We searched 13 crystals of two elements for a crystal whose band gap equals 0.78 eV to within 0.10 eV, calculating one candidate at a time with PW91 in FLEUR MaX-R8.1. Prior to these calculations, the structures were relaxed with PBE+D3(BJ). The following table gives the mean atomic mass of each candidate, which was available beforehand.

```
candidate	structure	mean atomic mass (u)
CdCl2	R-3m	61
MoS2	P6_3/mmc	53
SnSe2	CdI2 type	92
NbSe2	P6_3/mmc	84
InTe	NiAs type	121
MgCl2	CdI2 type	32
BiSe	P-3m1	144
Pt3Te2	I4/mmm	168
PtTe	R-3m	161
PtS2	CdI2 type	86
MoSe2	P6_3/mmc	85
Bi2Se3	R-3m	131
Sb2S3	R-3m	68
```

Candidates were selected using the trend found earlier for crystals of two elements: a higher mean atomic mass mostly came with a smaller band gap.

The first candidate was Pt3Te2, for which the band gap came out as 0.00 eV. The result was too low, so a crystal with a lower mean atomic mass was chosen next: BiSe, with a mean atomic mass of 144 u. It gave 0.00 eV. Since the value fell short of the target, the next candidate had a lower mean atomic mass. This was InTe (121 u), which gave 0.00 eV. The value was below the target. A crystal with a lower mean atomic mass, SnSe2 at 92 u, was calculated next and yielded 0.32 eV. From the last two results, a straight line indicated a mean atomic mass of about 50 u. Of the crystals not yet calculated, MoS2 (53 u) was closest and gave 0.76 eV. At 0.76 eV, the value for MoS2 satisfied the target.